The aim is to find, among 10 crystals of space group C2/m, a crystal whose shear modulus is 24.4 GPa to within 5.0 GPa. Each candidate is calculated in turn with PET-MAD-S 1.6 using UPET 0.3.1. For each candidate, the volume per atom is known from previous calculations and is shown below.

| candidate | volume per atom (Å³) |
|---|---|
| WMoSi4 | 13.307 |
| Ta3V2C5 | 10.326 |
| Sr2Ta2GaIr4 | 21.979 |
| Ge3C | 16.849 |
| HfW2SnTe8 | 30.283 |
| HfMoO5 | 14.291 |
| Sr4AlSbO8 | 13.646 |
| Al4Cu3 | 13.640 |
| BaW2O6 | 15.151 |
| SnPbTeS | 29.643 |

For crystals of space group C2/m, earlier results show that the shear modulus is mostly lower where the volume per atom is larger, so the search follows that trend.

1. Ta3V2C5 was calculated first and gives a shear modulus of 149.4 GPa.
2. The result is too high, so a crystal whose volume per atom is larger comes next. That is SnPbTeS (29.643 Å³), which gives 24.3 GPa.

This crystal fits the requirement, so no further candidates need to be checked.